Finding the biaxial strain in the (001) plane at which Ni3Cu3Sn2 (Amm2) has a desired in-plane stress

This study addressed the biaxial strain in the (001) plane required for an in-plane stress of 3.294 GPa in Ni3Cu3Sn2 (Amm2), within 0.400 GPa. The in-plane stress was calculated with PBEsol using VASP 6.6.1. Only the settings -1.5, -0.75, +0.75 and +1.5 % were available for the calculations.

The starting point was +0.75 %, with a result of 1.756 GPa.

The value obtained so far was too low. Since more stretching needs more tensile stress, the search moved to +1.5 %, which gave 3.411 GPa.

With this value within the tolerance, the search ended.